### Lattice parameter b of ZrHfSe4 (single layer) as a function of share of Se replaced by S

The lattice parameter b of ZrHfSe4 (single layer) was to be brought to 6.30 Å, within 0.01 Å, by choice of the share of Se replaced by S. The runs used PET-OMAD-S in UPET. The set of settings was fixed in advance at 0, 37.5, 62.5, 75 and 100 %, so runs could be made at these values only.

A first run at 37.5 % gave 6.37 Å. The value was too high. With only one run, the direction was unknown, so a second run followed at 0 %, giving 6.43 Å. A linear estimate from the last two runs put the target at about 81 %. The run was made at 75 %, the nearest available, and gave 6.30 Å. The value lay within the tolerance, which ended the search.

The table below records every run in the order in which it was carried out.

<table>
<tr><th>share replaced (%)</th><th>b (Å)</th></tr>
<tr><td>37.5</td><td>6.37</td></tr>
<tr><td>0</td><td>6.43</td></tr>
<tr><td>75</td><td>6.30</td></tr>
</table>